The task is to find which of 15 crystals of space group R3m that contain nitrogen has an elastic constant C33 of 212 GPa, within 10 GPa. The elastic constant C33 is computed with PET-MAD-S 1.6 in UPET 0.3.1, one candidate at a time.

The formation energies of the candidates, known from earlier calculations, are as follows:

```
candidate    formation energy (eV/atom)
ZrSi3GeSnN8                     -0.6720
Ti4TaC2N3                       -1.5181
Ca2AuN                          -0.8870
B2PN                            -0.3341
Ga4P3N                          -0.3718
In5AsN4                         -0.0414
Al4Sb2PN                        -0.2518
Ga4Sb2PN                        -0.0499
ZrHf2Ti2N5                      -1.9297
GaInSbN                          0.0180
Ga3InSb2N2                       0.1070
B5As2P2N                        -0.1441
YSc2In2N5                       -1.2490
In4Sb2PN                         0.0117
In7P3N4                         -0.0637
```

For crystals of space group R3m that contain nitrogen, previous results indicate that the elastic constant C33 mostly falls as the formation energy rises: a higher formation energy tends to mean a lower elastic constant C33. The choice of candidate follows this trend.

We start with ZrHf2Ti2N5. It gives 378 GPa.

Since the value is too high, the next choice is YSc2In2N5, whose formation energy of -1.2490 eV/atom is higher. It yields 360 GPa.

Too high. We move to a crystal with a higher formation energy, namely ZrSi3GeSnN8 (-0.6720 eV/atom), which gives 465 GPa.

The rule of thumb failed for ZrSi3GeSnN8, whose result moved away from the target. Formation energy is only part of the picture, and the search goes on. To bring the value down toward the target, we try a higher formation energy. Ga3InSb2N2, at 0.1070 eV/atom, gives 149 GPa.

The last two results, joined by a straight line, indicate a formation energy of about -0.0483 eV/atom. The next candidate is therefore Ga4Sb2PN, whose formation energy of -0.0499 eV/atom is closest, and the calculation gives 142 GPa.

Ga4Sb2PN did not follow the rule of thumb and moved the result away from the target. We continue, keeping in mind that formation energy is not the whole story. Since the value is too low, the next choice is Ga4P3N, whose formation energy of -0.3718 eV/atom is lower. It yields 209 GPa.

This is close enough to the target, and the search among the candidates ends here after six runs.